## A target c-axis phonon-limited resistivity at 300 K among crystals of space group I4/mmm that contain platinum

Which of 13 crystals of space group I4/mmm that contain platinum has a c-axis phonon-limited resistivity at 300 K of 23 μΩ cm, within 1 μΩ cm? To find out, I calculated the c-axis phonon-limited resistivity at 300 K with PBEsol in the unnamed code for one candidate after another. Each candidate's Drude plasma energy is known from earlier calculations and is given in the following table.

```
candidate  Drude plasma energy (eV)
AgPt3                           5.3
Pt3W                            5.1
Pt2Sn                           7.5
Au3Pt                           6.8
Pt                             10.1
CuPt2                           6.6
LaPt2B2C                        4.9
Ag3Pt                           6.6
Pt2Ge                           7.0
PdPt2                           7.7
NiCu2Pt                         5.9
AuPt2                           6.3
Cu3Pt                           6.4
```

I chose candidates using a trend from earlier results for crystals of space group I4/mmm that contain platinum. Within this group, a higher Drude plasma energy is mostly accompanied by a lower c-axis phonon-limited resistivity at 300 K.

I calculated Pt2Sn first. The result was 4 μΩ cm. Too low. I picked Pt3W next, with a lower Drude plasma energy of 5.1 eV, and obtained 25 μΩ cm. The last two results place the target at a Drude plasma energy of about 5.3 eV on a straight line. Nearest among the remaining crystals is AgPt3 (5.3 eV), which gave 23 μΩ cm. Since this result is within the tolerance, I stopped here. This is the crystal the search was for.